Suppose we need a crystal with a band gap of 1.882 eV, within 0.050 eV, and we have 10 crystals that contain tellurium to choose from. The band gap is calculated with PBE0@PBE in GPAW, one candidate at a time. For these calculations we started from crystal structures that had been relaxed with PBEsol.

Before calculating anything, we collect the known mean atomic mass of every candidate in a table.

| candidate | structure | mean atomic mass (u) |
|---|---|---|
| SrTe | rock salt | 108 |
| Zn3CdTe4 | Cm | 102 |
| ZnCdSiTe4 | Aem2 | 102 |
| Zn6Te4SeS | P-4m2 | 84 |
| MgZn3Te4 | Pm | 91 |
| K2TeI3Cl3 | R3m | 77 |
| Mg3TeC | Pm-3m | 43 |
| SnPb2TeSe2 | I4mm | 136 |
| Sr2MgTeO6 | C2/m | 42 |
| NaBiTe2 | R3m | 122 |

Earlier work on crystals that contain tellurium shows a trend that helps here, since a higher mean atomic mass tends to come with a smaller band gap. Following this trend, we can pick the next candidate more sensibly.

To get started, we calculate K2TeI3Cl3 and obtain 3.076 eV. Since the result is too high, the next candidate should have a higher mean atomic mass. SrTe, at 108 u, gives 3.070 eV. This is too high, so we next try a crystal with a higher mean atomic mass: SnPb2TeSe2, whose mean atomic mass is 136 u. It gives 0.578 eV. A linear estimate from the last two results gives a mean atomic mass of about 121 u. The closest remaining candidate is NaBiTe2, at 122 u. The result is 1.909 eV. This crystal therefore meets the target of 1.882 eV within the tolerance, and the search stops after four runs.